Which of 11 crystals that contain germanium has a density of states near the Fermi level of 0.08 states/eV per atom, within 0.02 states/eV per atom? I calculated the density of states near the Fermi level with PBEsol in VASP 6.6.1, one candidate at a time. Before choosing, it helps to look at the volume per atom of the candidates, which earlier calculations have already supplied. The table below gathers them.

```json
[
  {"candidate": "Si3GeSn (R3m)", "volume per atom (Å³)": 23.2},
  {"candidate": "MnGe2 (I4/mcm)", "volume per atom (Å³)": 14.1},
  {"candidate": "CrCo2Ge (Heusler)", "volume per atom (Å³)": 11.3},
  {"candidate": "FeGe (P6/mmm)", "volume per atom (Å³)": 13.8},
  {"candidate": "Ti3PdSi2Ge2 (Pm)", "volume per atom (Å³)": 15.6},
  {"candidate": "SrZn2Ge2 (I4/mmm)", "volume per atom (Å³)": 19.9},
  {"candidate": "LiAg5Ge2 (Pm)", "volume per atom (Å³)": 16.3},
  {"candidate": "Ge5Sn3 (Pm)", "volume per atom (Å³)": 27.0},
  {"candidate": "NiGe (R-3m)", "volume per atom (Å³)": 12.8},
  {"candidate": "PdRuSiGe (P2_1)", "volume per atom (Å³)": 13.8},
  {"candidate": "LiLaAg4Ge4 (P4mm)", "volume per atom (Å³)": 20.1}
]
```

In earlier results for crystals that contain germanium, a larger volume per atom is mostly paired with a lower density of states near the Fermi level. I used that pattern to decide which candidate to try.

1. The first candidate is SrZn2Ge2, and its density of states near the Fermi level comes out as 0.23 states/eV per atom.
2. The result is above the target, so I picked Si3GeSn, whose volume per atom is larger at 23.2 Å³. It gives 0.08 states/eV per atom.

With this, the search is over: this crystal is the one I was after.